The search covers 11 crystals that contain silicon. The target is an effective electron mass of 1.172 mₑ with a tolerance of 0.040 mₑ, and each candidate is calculated singly with LDA in SIESTA 5.4.2. The atomic positions and cell shapes had been optimised with PBEsol in advance. Previous calculations have determined the band gap of all candidates. The table gives these results.

| candidate | band gap (eV) |
|---|---|
| TiSi2Ge3N8 (Pm) | 2.0 |
| Si3SnC4 (Amm2) | 0.8 |
| Hf2Si3GeN8 (Cm) | 1.8 |
| Sc2Si3N4O3 (P-42_1m) | 2.3 |
| YScSi3N4O3 (Cmm2) | 2.4 |
| Si2PbC3 (P6_3mc) | 0.4 |
| Zr2TiSiO8 (I-4) | 3.1 |
| Si2PbN4 (Pm) | 0.9 |
| HfSi3Ge2N8 (Cm) | 1.4 |
| Hf2SiGeO8 (I-4) | 4.4 |
| SiO2 (P4_32_12) | 5.5 |

Among crystals that contain silicon, the band gap and the effective electron mass mostly rise together, according to earlier results. The search uses this relation.

For the first candidate, Si2PbN4, the effective electron mass is 0.368 mₑ.

This result is too low. A crystal with a larger band gap is taken next. This is YScSi3N4O3, with a band gap of 2.4 eV, and it gives 1.160 mₑ.

This crystal meets the target of 1.172 mₑ within the tolerance. Two runs were needed in total.